# Screening of point defects in crystals that contain selenium by maximum gap near the Fermi level

Using HSE06 in VASP, the maximum gap near the Fermi level of 12 point defects in crystals that contain selenium is calculated one candidate at a time until one lies within 0.08 eV of 1.05 eV.

The following table gives each candidate with its distance to the site's neighbours, taken from earlier calculations.

| candidate | crystal structure | defect | mean distance to neighbours (Å) |
|---|---|---|---|
| MgSe | zinc blende | Ge-doped, cell of 54 atoms | 2.705 |
| Ag2HgSiTe2Se2 | C2 | Li-doped, cell of 32 atoms | 2.688 |
| BeSe | zinc blende | 6.25% I | 2.526 |
| ZnSe | zinc blende | Cd-doped, cell of 54 atoms | 2.613 |
| InAgSe2 | I-42d | Ga-doped, cell of 40 atoms | 2.435 |
| Bi2SeO2 | I4/mmm | 25% Ga | 1.900 |
| AlCdAsSe | R3m | Hg-doped, cell of 28 atoms | 2.665 |
| Sn4Se7S | – | Sb-doped, sheet, cell of 36 atoms | 2.917 |
| Ge2TeSe | – | 11.1% Br, sheet | 2.964 |
| CdSe | wurtzite | 5.56% Be | 2.304 |
| PbSe | rock salt | 6.25% Na | 3.065 |
| MgPSe3 | – | 12.5% Si, sheet | 2.237 |

For point defects in crystals that contain selenium, earlier results indicate that the maximum gap near the Fermi level is mostly smaller where the distance to the site's neighbours is larger. The choice of candidates follows this.

We start with Cd-doped ZnSe, which gives 2.37 eV. Being above the target, this calls for a larger distance to the site's neighbours. Ge2TeSe with 11.1% Br, at 2.964 Å, gives 0.99 eV. The crystal matches the target value 1.05 eV within the tolerance, which ends the search.